The question is which of 10 crystals that contain indium has a band gap of 3.7 eV, within 0.1 eV. We calculate the band gap with r2SCAN in GPAW 26.7.0, one candidate at a time. We did not relax the structures with the same method. They had been relaxed with PBEsol before these calculations. The mean atomic mass is already known for each candidate and is listed in the table below.

| candidate | structure | mean atomic mass (u) |
|---|---|---|
| Ga2InSb2As | P3m1 | 95.5 |
| Al2InAs3 | I-4m2 | 65.6 |
| HfInPd2 | Heusler | 126.5 |
| GaInAu2S4 | P222_1 | 88.3 |
| Sc6InB2Sb | P4/mmm | 52.8 |
| GaIn3P4 | R3m | 67.3 |
| AlGa3In2As6 | Cm | 76.3 |
| LuAl2InO6 | R3 | 44.0 |
| Ga3InSb4 | P-43m | 101.4 |
| Ga2In2SbAsP2 | Cm | 78.5 |

For crystals that contain indium, previous results suggest that the mean atomic mass and the band gap tend to move in opposite directions: a higher mean atomic mass mostly means a smaller band gap. The search makes use of this.

A first run for Sc6InB2Sb yields 0.0 eV.

The target lies higher, so we went to a crystal with a lower mean atomic mass: LuAl2InO6, at 44.0 u, which gives 3.7 eV.

This is within the tolerance, so this crystal is the one sought.